**Share of O replaced by N as a control on the lattice parameter c of In2Si2O7 (C2/m)**

We ask at which share of O replaced by N the lattice parameter c of In2Si2O7 (C2/m) reaches 4.7377 Å, within 0.0070 Å, and answer this with calculations using LDA in Quantum ESPRESSO. Only the settings 0, 4.76, 7.14 and 14.29 % enter the calculations, so the answer must come from among them.

A first run at 0 % returns 4.6844 Å. The initial run, at the extreme setting, undershoots. Since nothing lies further out, the search continues inward with 7.14 %, which returns 4.7173 Å. The two most recent runs define a straight line that meets the target at about 11.6 %. The run at 14.29 %, the nearest available setting, gives 4.7534 Å. The target of 4.7377 Å falls between the results for 7.14 % and 14.29 %, and no setting lies between these two. Neither result is within the tolerance. The best available choice is 14.29 %, with 4.7534 Å, while a straight line between the two results reaches the target at about 11.2 %.